Search over biaxial strain in the (001) plane for the target mean nearest-neighbour distance of Y2BiO2 (I4/mmm)

At which biaxial strain in the (001) plane does the mean nearest-neighbour distance of Y2BiO2 (I4/mmm) reach 2.4948 Å, within 0.0010 Å? We answer this with PBE calculations in VASP 6.6.1. We can run calculations only at -0.75, 0, +0.75 and +1.5 %.

Starting at +0.75 %, the calculation gives 2.5107 Å. Because stretching a crystal usually moves its atoms apart, a result that is too high points to 0 % as the next setting. That run gives 2.5028 Å. From a linear estimate on the last two points, the target lies at about -0.76 %. The run at the nearest setting, -0.75 %, gives 2.4950 Å. With the result inside the tolerance around the target of 2.4948 Å, the search finishes after three runs.